This section searches 9 crystals that contain platinum for one whose density is 19.789 g/cm³, within 0.300 g/cm³. Each candidate is calculated separately with EAM in LAMMPS. Known values of the mean atomic mass for all candidates are given in the table.

\begin{tabular}{lr}
\hline
candidate & mean atomic mass (u) \\
\hline
CoPt (WC type) & 127.01 \\
FeNi2Pt (Heusler) & 92.08 \\
AuPt (P4/nmm) & 196.03 \\
Fe2Co3Pt (P-3m1) & 80.59 \\
Au2PdPt12 (C2/m) & 189.42 \\
FeCoNiPt (Imm2) & 92.14 \\
CoNiCu3Pt (P3m1) & 83.89 \\
Fe2Ni5Pt (P4/mmm) & 75.03 \\
PdPt4 (C2/m) & 177.35 \\
\hline
\end{tabular}

In selecting candidates, use was made of the observation that crystals that contain platinum with a higher mean atomic mass mostly have a higher density, according to earlier results.

FeNi2Pt is calculated first and gives 13.283 g/cm³. The result lies below the target, so PdPt4, whose mean atomic mass is higher at 177.35 u, is calculated next. It yields 19.721 g/cm³. As the result lies within the tolerance, the search ended with this crystal.